**Crystals of space group P4/mmm with a prescribed minimum direct gap**

Task: find, among 8 crystals of space group P4/mmm, a crystal whose minimum direct gap is 4.367 eV (tolerance 0.050 eV). Method: HSE06@PBE, program: GPAW, one candidate per run. The geometries come from an earlier relaxation with r2SCAN.

The following table lists the mean atomic mass of the candidates, which is known beforehand.

| candidate | mean atomic mass (u) |
|---|---|
| K2PtBr4 | 84.70 |
| MgHfAl2O6 | 35.28 |
| Sr3Zr2HfO9 | 51.19 |
| BaHfAl2O6 | 46.58 |
| ZrSnPb2O6 | 72.03 |
| CaHfAl2O6 | 36.85 |
| CaSn2PbO6 | 58.07 |
| SrHfAl2O6 | 41.61 |

For crystals of space group P4/mmm, earlier results indicate that the minimum direct gap is mostly smaller where the mean atomic mass is higher. The choice of candidates follows this trend. For MgHfAl2O6, the first candidate, the calculated minimum direct gap is 4.704 eV. To lower the result, SrHfAl2O6 is taken next, with a higher mean atomic mass of 41.61 u. It gives 4.656 eV. Linear estimate: mean atomic mass about 79.72 u. Nearest remaining candidate: K2PtBr4, 84.70 u. Result: 2.780 eV. From the last two results, a straight line places the target near a mean atomic mass of 48.25 u. Nearest among those left: BaHfAl2O6 (46.58 u). Result: 4.351 eV. This is the crystal that was looked for. The search took four runs.